The defect formation energy of point defects in crystals that contain indium and the choice of a candidate

The search is for a crystal among 9 point defects in crystals that contain indium whose defect formation energy is 8.486 eV, within 0.400 eV. Candidates are calculated one at a time with PBE in VASP. Previous calculations provide the outward shift of the neighbours for all candidates.

| candidate | crystal structure | defect | mean outward shift of neighbours (Å) |
|---|---|---|---|
| Sc5InN6 | Cmmm | N vacancy (site 4 of 4), cell of 23 atoms | 0.02 |
| Ga2InN3 | P3m1 | N vacancy (site 3 of 6), cell of 35 atoms | −0.01 |
| LuInAu2 | Heusler | Lu-on-In antisite, cell of 32 atoms | −0.08 |
| Al2InBP4 | P3m1 | Al vacancy (site 2 of 2), cell of 31 atoms | −0.06 |
| AlIn2N3 | Cmc2_1 | Al vacancy, cell of 23 atoms | 0.31 |
| AlInCu2O4 | Pnnm | In-on-Al antisite, cell of 32 atoms | 0.18 |
| Sc3InN4 | I4/mmm | Sc vacancy (site 1 of 2), cell of 31 atoms | 0.14 |
| InF3 | R-3c | F vacancy, cell of 31 atoms | 0.05 |
| ScInO3 | R32 | Sc-on-In antisite, cell of 40 atoms | −0.06 |

For point defects in crystals that contain indium, previous results indicate that the defect formation energy is mostly higher where the outward shift of the neighbours is larger. The search uses this to select candidates. First, the Sc-on-In antisite in ScInO3 is calculated. Its defect formation energy comes out as −4.965 eV. The value falls short of the target, so the search moves to a larger outward shift of the neighbours, taking the Al vacancy in AlIn2N3 (0.31 Å). Its result is 8.615 eV. With this result the search is complete after two runs, and this crystal is the one sought.